The task is to find which of 10 crystals that contain platinum has an elastic constant C13 of 182.03 GPa, within 5.00 GPa. For this, the elastic constant C13 of one candidate after another is calculated with PBE, using SIESTA 5.4.2. The table below gives the formation energy for each candidate, as obtained in earlier calculations.

```
candidate,structure,formation energy (eV/atom)
PdPtBiSb,P3m1,-0.285
PdPt4,R-3m,-0.015
Co3PtSi4,R3,-0.499
Li2PtH4,I4/mmm,-0.472
ZnPtGe2,P-3m1,-0.199
ZnGa2Pt,P-3m1,-0.348
Na4PtO4,I4/m,-1.217
LaPtSb,P-6m2,-1.106
ZnAgPt2,P4/mmm,-0.294
CdPtCl6,R-3,-0.845
```

From earlier results it is known that, for crystals that contain platinum, the elastic constant C13 is mostly higher when the formation energy is higher. This rule, which is limited to crystals that contain platinum, is followed here. A value of 67.04 GPa is obtained for ZnGa2Pt, the first candidate. The result lies below the target. For this reason PdPt4 is taken next, as its formation energy is higher (-0.015 eV/atom). A value of 182.32 GPa is obtained. The crystal that was sought has thus been found.